Target: an elastic constant C13 of 45.4 GPa, within 3.0 GPa. Candidates: 12 crystals that contain magnesium. Each is calculated with MACE-MPA-0 in MACE 0.3.16, one at a time.

Earlier calculations provide the formation energy for all candidates. They are listed here.

```
candidate            formation energy (eV/atom)
Mg3Zn4O7 (R3m)                          -2.0736
MgHfAl2O6 (P-3m1)                       -3.0942
Lu4MgZnPd2 (R-3m)                       -0.5531
Mg5Te4S (R3m)                           -0.9663
MgSnP (P4/nmm)                          -0.2568
Mg2Zn2GeSn3O12 (R3)                     -1.9525
RbMg2AsSe (I-4m2)                       -0.7751
Mg2Pd (P6_222)                          -0.5191
MgScGa3CdO8 (R3m)                       -2.2941
Mg2ZnCdAgAu (P-6m2)                     -0.2256
Mg3ZnO4 (P3m1)                          -2.4570
MgCu4S5 (R3m)                           -0.3856
```

Earlier data on crystals that contain magnesium show a trend. A higher formation energy mostly comes with a lower elastic constant C13. MgSnP is calculated first. The elastic constant C13 is 33.8 GPa. This is too low. A crystal with a lower formation energy is next: Lu4MgZnPd2, with -0.5531 eV/atom. It gives 56.0 GPa. A linear estimate from the last two results gives a formation energy of about -0.4116 eV/atom. The closest remaining candidate is MgCu4S5 (-0.3856 eV/atom), which gives 46.3 GPa. This is the crystal sought. The search ends after three runs.